### Searching crystals of two elements for a target mean nearest-neighbour distance

We ask which of 13 crystals of two elements has a mean nearest-neighbour distance of 2.04 Å, within 0.04 Å. We compute the mean nearest-neighbour distance for one candidate at a time with PW91 in Quantum ESPRESSO 7.5. The table below lists the known mean atomic mass of each candidate.

| candidate | mean atomic mass (u) |
|---|---|
| Ti2O3 (R-3c) | 29 |
| RuSi (CsCl type) | 65 |
| TaB2 (P6/mmm) | 68 |
| LaSn3 (Cu3Au type) | 124 |
| BaAs2 (P6/mmm) | 96 |
| NbN (rock salt) | 53 |
| MoSi2 (I4/mmm) | 51 |
| TiC (rock salt) | 30 |
| LiCd (Fd-3m) | 60 |
| TaAs (P-62m) | 128 |
| AgI (rock salt) | 117 |
| TaSi2 (I4/mmm) | 79 |
| LiGa (Fd-3m) | 38 |

Earlier results for crystals of two elements show that a higher mean atomic mass mostly goes with a larger mean nearest-neighbour distance. This trend guides the choice of candidates.

TiC is calculated first. The result is 2.17 Å. The result is too high. We therefore pick a crystal with a lower mean atomic mass: Ti2O3, at 29 u. It gives 2.02 Å. The search is complete after two runs, as this crystal meets the target within the tolerance.